Search for a given mean nearest-neighbour distance among crystals that contain potassium

Among 9 crystals that contain potassium, one with a mean nearest-neighbour distance of 1.55 Å, within 0.04 Å, was sought. Candidates were calculated one after another with SCAN, using VASP 6.6.1. The candidates are listed below with their known mean atomic mass.

```
candidate  structure  mean atomic mass (u)
KHF2          I4/mcm                 19.53
KNaNb2O6        Pmm2                 34.39
KLiS          P4/nmm                 26.03
KScSiO4         P6_3                 25.16
KAlF4          I-4m2                 23.68
KNa3O2         Pn-3m                 23.34
KAgCl2         P-3m1                 54.47
KMnSb         P4/nmm                 71.93
K2PtF6         P-3m1                 43.03
```

Earlier results for crystals that contain potassium showed that those with a higher mean atomic mass mostly had a larger mean nearest-neighbour distance, and this guided the choice of candidates.

First, KAgCl2 was taken, giving a mean nearest-neighbour distance of 2.87 Å. A candidate with a lower mean atomic mass was needed because the result was too high. KNa3O2, with 23.34 u, gave 2.51 Å. Too high. The search moved to a lower mean atomic mass and chose KHF2, at 19.53 u, which gave 1.53 Å. The search ended here, since this was the crystal that had been sought.